# A search over thickness of a film with (001) faces for a chosen surface energy of AlGaO3 (C2/m)

To find the thickness of a film with (001) faces at which AlGaO3 (C2/m) had a surface energy of 1.552 J/m², within 0.001 J/m², a series of PBEsol calculations was run in SIESTA. The calculations were restricted to the settings 5.6, 11.1, 16.7 and 22.2 Å, and no other values were accessible.

A first run was made at 16.7 Å and gave 1.550 J/m².

The value lay below the target, but one run did not indicate the direction of change. A second run at 22.2 Å gave 1.552 J/m². The search was therefore finished, having reached 1.552 J/m² within the tolerance.